Screening of crystals that contain sulfur for a chosen band gap

The aim is to identify, among 11 crystals that contain sulfur, one with a band gap of 0.52 eV (within 0.08 eV), calculating candidates one after another with HSE06 in VASP. For every crystal, the structure entering these calculations had first been relaxed with PBE+D3(BJ).

Below, the candidates are listed together with their mean atomic mass, which is known beforehand.

| candidate | structure | mean atomic mass (u) |
|---|---|---|
| PtTeS | P-6m2 | 118.25 |
| WMo3S8 | Cm | 60.68 |
| NbBiSe2S2 | Pm | 87.32 |
| Zr4Se3S5 | P3m1 | 63.51 |
| ZnCdAs2S6 | C2 | 52.00 |
| ZrHfTeSeS2 | Pm | 90.07 |
| TiSeS | P3m1 | 52.97 |
| Bi2Se2S | R-3m | 121.59 |
| SiSn3Se6S2 | P-3m1 | 76.85 |
| GeSn2Te3SeS2 | P3m1 | 92.88 |
| ZrS3 | P2_1/m | 46.85 |

Since, for crystals that contain sulfur, a higher mean atomic mass has mostly been found together with a smaller band gap, this trend served as a guide for the choice. The search opens with ZrHfTeSeS2, whose band gap comes out at 0.00 eV. Below target. Next is Zr4Se3S5, chosen for its lower mean atomic mass (63.51 u), with the result 0.69 eV. From a straight line through the two most recent results, the target corresponds to a mean atomic mass of roughly 70.05 u. The nearest remaining candidate, SiSn3Se6S2 (76.85 u), gives 0.99 eV. With SiSn3Se6S2, the result departs from the target instead of approaching it, so the mean atomic mass cannot be the only factor. As the value is above the target, NbBiSe2S2 is chosen next for its higher mean atomic mass of 87.32 u, and it gives 0.53 eV. At 0.53 eV, NbBiSe2S2 meets the target, which completes the search after four runs.